To determine at which share of K replaced by Rb the Debye temperature of KH (rock salt) comes to 224 K (within 6 K), we performed a series of PBEsol calculations with Quantum ESPRESSO. Runs can be carried out only at 0, 25, 50, 75 and 100 %, with no intermediate settings.

A first calculation at 50 % gives a value of 244 K. This is too high, and since a single run does not show which direction to take, a second run was made at 0 %, giving 321 K. The last step went in the wrong direction, so the next run was made on the other side, at 75 %, giving 220 K. The value is within the tolerance, which ends the search.